The question was what biaxial strain in the (0001) plane brings the minimum direct gap of Zn4CdS5 (P3m1) to 2.88 eV, give or take 0.02 eV. I searched for the answer with mBJ in VASP. I should mention that the geometries were relaxed beforehand with r2SCAN. The settings available to me are -2, -1, 0, +1 and +2 %, and nothing in between.

At 0 %, the first result was 2.81 eV. This was too low. To see which way the value moves, I ran -1 % as well and got 2.72 eV.

The last two runs, joined by a straight line, point to about +0.8 %. I went with +1 %, the closest I could do, which gave 2.89 eV. This meets the target of 2.88 eV within the tolerance, and I ended the search after three runs.